For ZnNiTe2 (P-3m1), the thickness of a film with (10-10) faces is sought at which the work function comes to 4.812 eV, within 0.009 eV. Each run is a calculation with PBEsol in Quantum ESPRESSO 7.5. The set of settings at which calculations were possible is limited to 3.7, 7.3, 11 and 14.6 Å.

The first calculation, at 7.3 Å, gives 4.729 eV.

This falls below the target. A second calculation, at 3.7 Å, is needed to determine the direction of change, and it gives 4.528 eV.

Since the value moved away from the target, the search turns to the other side, where a calculation at 11 Å gives 4.787 eV.

The last step moved the value in the right direction but not far enough, so the next calculation goes further, to 14.6 Å. It gives 4.809 eV.

Since this agrees with the target of 4.812 eV to within the tolerance, the search concludes after four runs.